### Searching crystals of three elements for a chosen minimum direct gap

Among 9 crystals of three elements, we look for a minimum direct gap of 1.8 eV, within 0.1 eV. Calculations with HSE06 in VASP handle one candidate at a time. A separate method, PBE+D3(BJ), was used to relax the structures first. The following table lists the known mean atomic mass of each candidate:

\begin{tabular}{lrr}
\hline
candidate & structure & mean atomic mass (u) \\
\hline
GaInS2 & R3m & 62 \\
ZrHfS4 & P-3m1 & 66 \\
Sc2SeS2 & P-3m1 & 47 \\
W3MoSe8 & Pmm2 & 107 \\
WSeS & P6\_3mc & 98 \\
SiSn3Se8 & P-3m1 & 85 \\
YScCl6 & R3 & 43 \\
Sn2SeS3 & Cm & 69 \\
Sn4Se3S5 & Pm & 73 \\
\hline
\end{tabular}

In earlier results for crystals of three elements, those with a higher mean atomic mass mostly had a smaller minimum direct gap. This rule shapes which candidate comes next. The first calculation is for W3MoSe8. It yields 1.6 eV. The result is too low. The next pick is SiSn3Se8, with a lower mean atomic mass of 85 u. It returns 1.4 eV. The guide misleads here. The result for SiSn3Se8 moved away from the target, showing that the mean atomic mass is not everything. We keep going. To raise the result, the next crystal has a lower mean atomic mass: Sn4Se3S5, at 73 u. Its calculation gives 1.8 eV. That result is close enough to the target of 1.8 eV. The search ends with this crystal.